Selection of a crystal with a given formation energy from a set of crystals of space group I-4

Among 11 crystals of space group I-4, the one with a formation energy of -1.01 eV/atom, within 0.10 eV/atom, is sought. The formation energy is calculated for one candidate at a time with PBEsol in VASP.

The candidates are listed below together with their volume per atom, taken from earlier calculations.

| candidate | volume per atom (Å³) |
|---|---|
| In2CdSe4 | 28.219 |
| MgHgGe2As4 | 24.892 |
| Zr2HfGeO8 | 10.791 |
| Li2LuYF8 | 11.646 |
| ZrHf2TiSe8 | 22.863 |
| ZrSnSe4 | 30.363 |
| BaCaW2O8 | 14.819 |
| Al5Sb4As | 27.920 |
| AlInCu2S4 | 19.373 |
| ZnGa2S4 | 20.362 |
| MgCdGe2As4 | 24.824 |

The choice of the next candidate was guided by earlier results for crystals of space group I-4, according to which the formation energy mostly rises with the volume per atom.

Starting with BaCaW2O8, a value of -2.67 eV/atom is obtained. With the result below the target, ZrHf2TiSe8 is selected next for its larger volume per atom of 22.863 Å³. This yields -1.01 eV/atom. This crystal is thus the one sought, and no further candidates were calculated. In total, two runs were made.